We determine the biaxial strain in the (001) plane at which MoSiGe (I4mm) attains a volume per atom of 14.24 Å³ to within 0.03 Å³, using PBEsol in VASP. The accessible settings are restricted to 0, +0.8, +1.6 and +2.4 %.

We start at 0 % and obtain 14.06 Å³. +0.8 % is chosen next because the value is too low and stretching a crystal usually gives it more volume. This run gives 14.24 Å³. This lies within the tolerance, and the search ends after two runs.